# Screening crystals that contain cobalt by density of states near the Fermi level

We look among 8 crystals that contain cobalt for one whose density of states near the Fermi level is 0.50 states/eV per atom, to within 0.02 states/eV per atom. Each candidate is calculated separately with PBEsol in FLEUR. All structures were first relaxed with PBE. The calculations here then started from them.

Each candidate with its mean atomic mass, which we already have:

| candidate | structure | mean atomic mass (u) |
|---|---|---|
| Al4Co | R-3m | 33.37 |
| Co2IrRu | C2/m | 102.79 |
| CoIr | C2/m | 125.58 |
| La2CoNi | R3m | 98.86 |
| Al3Co2Cu | C2/m | 43.73 |
| Mg2Co | CdI2 type | 35.85 |
| VCoN2 | R-3m | 34.47 |
| CoCu2Sn | P4/mmm | 76.18 |

Earlier results on crystals that contain cobalt link the two properties. Where the mean atomic mass is higher, the density of states near the Fermi level is mostly higher as well, and this guides which candidate to try.

1. The first crystal calculated is Al3Co2Cu. Result: 0.63 states/eV per atom.
2. Since that is too high, we pick a crystal with a lower mean atomic mass, namely Al4Co at 33.37 u. It gives 0.49 states/eV per atom.

This is the crystal that was sought, with a value matching 0.50 states/eV per atom.